Target: a minimum direct gap of 4.431 eV, within 0.100 eV, among 13 crystals of space group Cm that contain oxygen. Each candidate is calculated separately with WC in SIESTA. Structures: relaxed with PBEsol prior to the calculations reported here. Known mean atomic mass of the candidates:

```
candidate	mean atomic mass (u)
Sc2SiGeO7	27.5
AlGaIn2O6	42.2
Al2SiGeO7	24.2
Li4SiGeO6	18.7
Ba3TiAl2O8	45.8
LaAs3O8	41.0
Al3InO6	29.2
Mg2GeSnO6	33.6
HfTi3O8	37.5
ZrTi2Pb3O9	63.5
Y2SiGeO7	35.5
In2SiGeO7	40.2
Ga2SiGeO7	32.0
```

Trend for crystals of space group Cm that contain oxygen from earlier results: higher mean atomic mass, mostly smaller minimum direct gap. The search follows this trend.

First, HfTi3O8 is calculated, giving 2.981 eV. Too low. Moving to a lower mean atomic mass, Al2SiGeO7 (24.2 u) is calculated next and gives 3.534 eV. Below target, so the next choice is Li4SiGeO6, with a lower mean atomic mass of 18.7 u. It yields 4.466 eV. This crystal satisfies the tolerance for the target value 4.431 eV, which ends the search after three runs.